Target: a mean nearest-neighbour distance of 2.53 Å for Ga2SbAs (P-4m2), within 0.01 Å. The setting varied is share of Ga replaced by In, and each run is carried out with PBEsol in GPAW. Calculations can be carried out only at 0, 25, 50, 75 and 100 %, so any answer is restricted to these settings.

Starting at 100 % gives a value of 2.69 Å.

The first run used a setting at the end of the available range, and its result was too high. Only settings on one side therefore remain, and the next to try is 75 %, which gives 2.60 Å.

A linear estimate from the last two results puts the target at roughly 56 %, so the next run is at 50 %. It gives 2.58 Å.

This moves towards the target without reaching it. Continuing in the same direction, 25 % gives 2.55 Å.

A straight line through the last two runs reaches the target at about 8 %. The nearest available setting is 0 %, which gives 2.53 Å.

This meets the target of 2.53 Å within the tolerance, which concludes the search.